KInP2S7 (C2): steering its volume per atom with the biaxial strain in the (010) plane

We look for the biaxial strain in the (010) plane that gives KInP2S7 (C2) a volume per atom of 25.303 Å³, within 0.100 Å³, using PBEsol calculations in VASP 6.6.1. The available runs cover -3, -1.5, 0, +1.5 and +3 % and nothing in between.

The first run, at 0 %, gives 24.753 Å³.

The value so far is too low. Since stretching a crystal usually gives it more volume, the next setting to try is +1.5 %, which gives 25.299 Å³.

This lies close enough to the target to end the search.